## Crystals of space group R-3m: screening by Fermi velocity

Calculations with optPBE-vdW in VASP are used to identify, among 8 crystals of space group R-3m, a crystal with a Fermi velocity of 3.133 ×10⁵ m/s, within 0.100 ×10⁵ m/s. Candidates are taken one at a time.

The mean nearest-neighbour distance of each candidate, known from earlier calculations, is listed in the following table.

<table>
<tr><th>candidate</th><th>mean nearest-neighbour distance (Å)</th></tr>
<tr><td>CdGeN2</td><td>1.89</td></tr>
<tr><td>CdSiN2</td><td>1.82</td></tr>
<tr><td>TiMoN2</td><td>2.13</td></tr>
<tr><td>TiNbN2</td><td>2.15</td></tr>
<tr><td>SiSn</td><td>2.59</td></tr>
<tr><td>TiAlN2</td><td>2.06</td></tr>
<tr><td>CuAuO2</td><td>1.92</td></tr>
<tr><td>TiVN2</td><td>2.09</td></tr>
</table>

Previous results for crystals of space group R-3m show mean nearest-neighbour distance and Fermi velocity rising together in most cases, those with a larger mean nearest-neighbour distance having a higher Fermi velocity. This was used to direct the search.

1. The first candidate is CdSiN2, with a calculated Fermi velocity of 2.321 ×10⁵ m/s.
2. Since the result is too low, CuAuO2 is chosen next for its larger mean nearest-neighbour distance of 1.92 Å. Its calculated value is 3.127 ×10⁵ m/s.

Its value lies within the tolerance, and it is thus the crystal sought.